## Search among crystals of space group R-3m for a target longitudinal speed of sound

To identify a crystal with a longitudinal speed of sound of 4.06 km/s (tolerance 0.05 km/s) among 10 crystals of space group R-3m, candidates were calculated sequentially with LDA in CP2K.

Values of volume per atom for each candidate, from earlier calculations, are listed below.

| candidate | volume per atom (Å³) |
|---|---|
| GeBi2Se4 | 24.304 |
| YInN2 | 13.080 |
| CdSnAs2 | 21.811 |
| ZnGeSe2 | 19.430 |
| GeBi2Te2Se2 | 27.199 |
| CsLaTe2 | 40.706 |
| Cs2CdS2O6 | 16.699 |
| TiSn3S8 | 21.393 |
| SnSb2Te2Se2 | 27.375 |
| ZnPbSe2 | 22.196 |

Earlier results show that longitudinal speeds of sound of crystals of space group R-3m mostly fall as their volumes per atom rise. The choice of candidates follows this. First run: ZnGeSe2, with a longitudinal speed of sound of 4.44 km/s. Above target. Next is ZnPbSe2, with a larger volume per atom (22.196 Å³). Result: 3.67 km/s. A linear estimate from the last two results gives a volume per atom of roughly 20.795 Å³. The closest remaining candidate is TiSn3S8 (21.393 Å³), with a result of 4.46 km/s. Too high. Moving to a larger volume per atom, the next run is CdSnAs2 (volume per atom 21.811 Å³), with a result of 4.05 km/s. The target is reached with CdSnAs2 (4.05 km/s), after four runs.